## Finding the volume per atom that gives W (diamond) a chosen pressure

Using VASP 6.6.1 with BLYP, we search for the volume per atom at which W (diamond) reaches a pressure of -3 GPa, within 1 GPa. Calculations are available only at the following settings: 22.762, 24.832, 26.901, 27.935 and 28.97 Å³.

A first run at 28.97 Å³ yields -9 GPa. The value so far is too low. Since a smaller volume means a higher pressure, the next setting should lie on the side this indicates, so we try 27.935 Å³. It gives -7 GPa. Since the last step helped but did not go far enough, the next run is at 24.832 Å³. It gives 6 GPa. Taking the last two runs and joining them with a straight line, we expect the target at roughly 27.0 Å³. The closest available setting, 26.901 Å³, gives -3 GPa. The search therefore ends after four runs, since the result is within the tolerance.